Which biaxial strain in the (001) plane gives TiRu2W (P4/mmm) the wanted in-plane stress

The question is at which biaxial strain in the (001) plane the in-plane stress of TiRu2W (P4/mmm) reaches 6.6 GPa, within 1.0 GPa. I answered it with PBEsol calculations in VASP. The available settings for runs are -3, -1.5, +1.5 and +3 %, and no others.

The first setting is -1.5 %. The result is -5.6 GPa.

The value so far is too low. Since more stretching needs more tensile stress, the next run was +1.5 %, which gave 6.1 GPa. The result is within the tolerance. The search is finished after two runs.